The question here is which pressure brings the lattice parameter a of Ti7C2N5 (C2/m) to 9.82 Å, with a tolerance of 0.01 Å. The runs were done with LDA in SIESTA 5.4.2. Keep in mind that runs can be done only at 0, 4, 8 and 12 GPa.

The search begins with a run at 0 GPa, which gives 9.87 Å.

So far the result is too high, and pressure usually shortens the lattice parameters. That points to 4 GPa as the next setting. It gives 9.83 Å.

That is close enough to the target of 9.82 Å, and the search stops.